How biaxial strain in the (0001) plane controls the mean nearest-neighbour distance of Al2GaInP4 (P3m1)

We look for the biaxial strain in the (0001) plane that gives Al2GaInP4 (P3m1) a mean nearest-neighbour distance of 2.3747 Å, to within 0.0010 Å. Each run is a PBEsol calculation in VASP 6.6.1. We may pick from -1.5, 0, +1.5 and +3 %. No other setting can be run.

The search begins at 0 %, with a result of 2.3845 Å.

We know that stretching a crystal usually moves its atoms apart. The current value is too high. This points to −1.5 % as the next setting. The result is 2.3742 Å.

Close enough. The target of 2.3747 Å is reached, and the search ends after two runs.

Exactly 2.3747 Å lies at about −1.43 %, interpolated between runs.